**Adjusting the share of Cd replaced by Mg to set the lattice parameter a of CdS (rock salt)**

The target is a lattice parameter a of 5.41 Å for CdS (rock salt), with a tolerance of 0.01 Å. We vary the share of Cd replaced by Mg and calculate each setting with r2SCAN in VASP 6.6.1. We can run the calculation at 0, 25, 50, 75 and 100 %, and at no other setting.

A first run at 0 % yields 5.46 Å.

Because the first run already sat at the end of the range and came out too high, every remaining setting lies on one side of it. We therefore continued with 50 % and obtained 5.35 Å.

Drawing a straight line through the last two results, we expect the target at about 23 %. The nearest setting we can use is 25 %, and it gives 5.41 Å.

With this result inside the tolerance, the search is complete. It took three runs in total.